To find the biaxial strain in the (0001) plane at which MoS2 (P6_3/mmc) has a volume per atom of 16.497 Å³ (within 0.050 Å³), I ran LDA calculations in VASP 6.6.1. Runs are restricted to the following settings: -2, -1, 0, +1 and +2 %.

The first run, at 0 %, gives 17.001 Å³. So far the value is too high. The next setting follows from the fact that stretching a crystal usually gives it more volume, which points to −1 %. Its result is 16.740 Å³. From the last two runs, a linear estimate lands at about −1.9 %. At −2 %, the closest setting available, the result is 16.475 Å³. The value is acceptably close to 16.497 Å³, so no further runs are needed.